Tuning the basal-plane Drude plasma energy of Tl (hcp) through the pressure

To find the pressure that gives Tl (hcp) a basal-plane Drude plasma energy of 7.081 eV (within 0.050 eV), I ran GPAW with PBE at several settings. We can only run it at 0, 1.5, 3 and 4.5 GPa.

I started at 0 GPa. That gave 6.693 eV. The value from the first run was too low, and that run already used an extreme setting. So the search can only go one way. 3 GPa comes next and gives 7.422 eV.

From the last two runs, a linear estimate gives roughly 1.6 GPa. So I ran 1.5 GPa, the nearest setting. That gave 7.062 eV. This lies within the tolerance of the target. The search took three runs.